For HfTiCN (P4/mmm), which biaxial strain in the (001) plane gives a minimum optical phonon frequency of 222.71 cm⁻¹, within 0.70 cm⁻¹? We answer this with calculations in CP2K, using PBE. Only the settings -2, -1, 0, +1 and +2 % are available for calculation.

A first calculation at 0 % yields 218.82 cm⁻¹. That is too low, and one run does not show which way to go, so a second run is made at −1 %. It gives 222.49 cm⁻¹. This is within the tolerance of the target, and the search is complete.